Which of 16 crystals that contain oxygen has a band gap of 2.205 eV, to within 0.200 eV? We calculate the band gap with PBEsol in VASP, one candidate at a time.

We already have the formation energy for each candidate from previous calculations:

```
candidate            formation energy (eV/atom)
AlNi2O4 (spinel)                          −1.56
Ba2ZrHf3Sn2O12 (Cm)                       −3.02
LaGaO3 (R-3c)                             −2.81
MgTi2O5 (Cmcm)                            −3.11
SiC3O8 (C2)                               −1.42
Zr2SiGeO8 (Pmmm)                          −2.69
LaNbSiGeO8 (I-4m2)                        −2.61
TaNbAl2O8 (Pnc2)                          −2.98
AlSbO3 (R3m)                              −2.19
La2ScAlO6 (R-3)                           −3.53
MgCd4O5 (P6_3mc)                          −1.33
BaSn2PbO6 (Imm2)                          −1.90
LaSO (Cmce)                               −2.73
Ti2TaRuO8 (Immm)                          −2.59
TiRu2PbO6 (R3)                            −1.47
KLiTa2O6 (Fm-3m)                          −2.70
```

For crystals that contain oxygen, previous results suggest that the band gap is mostly smaller where the formation energy is higher. The choice is guided by this. We start with Ba2ZrHf3Sn2O12, whose band gap comes out as 3.090 eV. The result lies above the target. We therefore move to Zr2SiGeO8, with a higher formation energy of −2.69 eV/atom, and obtain 1.373 eV. Fitting a straight line to the last two results gives a formation energy of about −2.85 eV/atom for the target. The best match left is LaGaO3, with −2.81 eV/atom, and it gives 3.687 eV. Too high. The next candidate, KLiTa2O6, has a higher formation energy (−2.70 eV/atom) and gives 2.177 eV. This is the crystal we were looking for, and the search ends here.